### The share of In replaced by Ga required for a target lattice parameter c of AlInP2 (P3m1)

The lattice parameter c of AlInP2 (P3m1) should reach 6.652 Å, within 0.010 Å. The share of In replaced by Ga needed for this is found from PBE calculations in VASP 6.6.1. Calculations are available only at the following settings: 0, 33.3, 66.7 and 100 %.

The search begins at 33.3 %, with a result of 6.551 Å. A second run is needed to find the direction, since the value is too low. At 66.7 % it gives 6.463 Å.

The value moved away from the target, so the next setting is 0 %, on the opposite side. It yields 6.653 Å. With this value inside the tolerance, the search is complete after three runs.